I wanted to find the share of Ge replaced by Sn at which the density of Si3Ge3N8 (Cc) reaches 4.777 g/cm³, within 0.020 g/cm³, using r2SCAN calculations in the unnamed code. In this setup, runs are possible only at 0, 33.3, 66.7, 83.3 and 100 %.

Starting point: 83.3 %, result 4.833 g/cm³. The value is above the target. To find the direction, I tried 100 %, which gave 4.909 g/cm³. A straight line through the last two runs reaches the target at about 71 %. The nearest available setting is 66.7 %, which gave 4.743 g/cm³. I found no setting that gives 4.777 g/cm³ within the tolerance. The settings 66.7 % and 83.3 % are adjacent, and their results lie on either side of the target without reaching it. Of the two, 66.7 % comes closest with 4.743 g/cm³. Interpolating linearly, the target would be reached at about 73 %.

Below I list the complete set of runs described so far, ordered as they were made.

| share replaced (%) | density (g/cm³) |
|---|---|
| 83.3 | 4.833 |
| 100 | 4.909 |
| 66.7 | 4.743 |